At which biaxial strain in the (001) plane does the volume per atom of Nb2InCoS2 (Pm) come to 16.612 Å³, within 0.030 Å³? We find out with SevenNet-0 in SevenNet 0.13.0. The runs exist for -1.5, 0, +1.5 and +3 %, and for no other settings.

We start at +1.5 %. The result is 16.850 Å³. Here stretching a crystal usually gives it more volume. Our result is too high, so -1.5 % is the sensible next step. It yields 16.403 Å³. Fit a straight line to the last two points. It predicts the target at about -0.1 %. At 0 %, the nearest setting, we obtain 16.624 Å³. This is close enough. We end the search here.